Target: a mean nearest-neighbour distance of 1.7944 Å for ZnSiN2 (R3m), within 0.0020 Å, reached by adjusting the biaxial strain in the (0001) plane. Each run is a PBEsol calculation in Quantum ESPRESSO. No settings other than -2.4, -1.2, 0, +1.2 and +2.4 % are available for runs.

The first run is made at +1.2 %. Result: 1.7855 Å. The value so far is too low. Since stretching a crystal usually moves its atoms apart, +2.4 % was run next. It gave 1.7938 Å. This is within the tolerance of the target, and the search ends.